For CuPb4Se4S4 (R3m), we look for the biaxial strain in the (0001) plane that gives a mean nearest-neighbour distance of 2.5731 Å within 0.0007 Å. The mean nearest-neighbour distance is calculated with PET-MAD-S 1.6, using UPET. The available settings are -1.2, 0, +1.2 and +2.4 %. Values between them cannot be run.

At 0 %, the first run gives 2.5691 Å. The next run uses +2.4 % and gives 2.5775 Å. This choice follows from two facts: the value so far is too low, and stretching a crystal usually moves its atoms apart. A linear estimate from the last two runs puts the target near +1.1 %. We use the closest available setting, +1.2 %. It gives 2.5735 Å. This is within the tolerance, so the search ends.